### Which of the crystals that contain sodium has the wanted c-axis Drude plasma energy

The task is to find, among 9 crystals that contain sodium, one with a c-axis Drude plasma energy of 7.1 eV, give or take 0.3 eV. Each candidate is calculated in turn with PBEsol in VASP. Previous work has computed the volume per atom for each candidate. The table collects these values.

| candidate | structure | volume per atom (Å³) |
|---|---|---|
| Na2Li | I4/mcm | 31.637 |
| Na2In | I4/mcm | 31.058 |
| NaLi5 | P-3m1 | 22.759 |
| NaHg2 | P6/mmm | 23.352 |
| NaLi5 | P-62m | 22.786 |
| NaAlGa | P4/nmm | 21.266 |
| Na2Tl | P6/mmm | 27.594 |
| Na2PdH2 | I4/mmm | 13.961 |
| NaSiSn | P4/nmm | 26.067 |

Among crystals that contain sodium, a larger volume per atom usually goes with a higher c-axis Drude plasma energy. The search uses this as a guide.

The first calculation is for Na2In. It yields 8.2 eV. This is above the target. A candidate with a smaller volume per atom should help, and NaSiSn has one, at 26.067 Å³. Its result is 1.0 eV. The result falls short. We turn to a crystal with a larger volume per atom: Na2Tl, at 27.594 Å³. Its result is 7.9 eV. The search ends here without a match. Judging by the results so far and the rule that guided the search, the wanted crystal should have a volume per atom between 26.067 Å³ and 27.594 Å³. None of the untried candidates falls in that range. The closest result came from Na2Tl, with 7.9 eV.